AlGaIn2N4 (P3m1): setting the volume per atom by biaxial strain in the (11-20) plane

For AlGaIn2N4 (P3m1), we search for the biaxial strain in the (11-20) plane that gives a volume per atom of 13.26 Å³, with a tolerance of 0.01 Å³. The calculations use PET-OMAD-S in UPET. The settings we are able to run are 0, +0.5, +1 and +1.5 %, and no others.

The first setting is 0 %, which gives 13.18 Å³. A value that is too low has to be corrected, and because stretching a crystal usually gives it more volume, the correction means going to +0.5 %. That run gives 13.26 Å³. That is close enough to 13.26 Å³, and the search ends after two runs.